Goal: find a crystal among 10 crystals of space group C2/m with a volume per atom of 29.93 Å³ ± 0.70 Å³. Each candidate gets its own PET-MAD-S 1.6+D3(BJ) run in UPET. Known mean atomic mass for all candidates:

```
candidate   mean atomic mass (u)
ScAuI4                       125
In4Se3S                       91
YSc2Al2N5                     30
NbBr4                         83
In2Ge2O7                      44
KHgSe                        106
PtSnS4                        74
YScN2                         40
Bi4Te2Se3S                   136
ScInN2                        47
```

Past results on crystals of space group C2/m point one way. A higher mean atomic mass usually comes with a larger volume per atom, and that helps decide what to try.

Starting with In2Ge2O7, the calculated volume per atom is 12.87 Å³. That's too low, so next is a crystal with a higher mean atomic mass: KHgSe, at 106 u. It gives 30.25 Å³. So this crystal is the one, and no further candidates need checking.